For CdSe (wurtzite), the question is which biaxial strain in the (11-20) plane yields a volume per atom of 27.96 Å³ within 0.04 Å³. Calculations with PBEsol, carried out in the unnamed code, provide the answer. It should be kept in mind that the calculations were restricted to -1.6, -0.8, 0, +0.8 and +1.6 %.

We begin at -1.6 %, where the calculation yields 27.75 Å³.

The current value is too low, and the physics offers a clear guide here: stretching a crystal usually gives it more volume. Following this, the search turns to -0.8 %, where the value is 27.94 Å³. This meets the target of 27.96 Å³ within the tolerance, which concludes the search after two runs.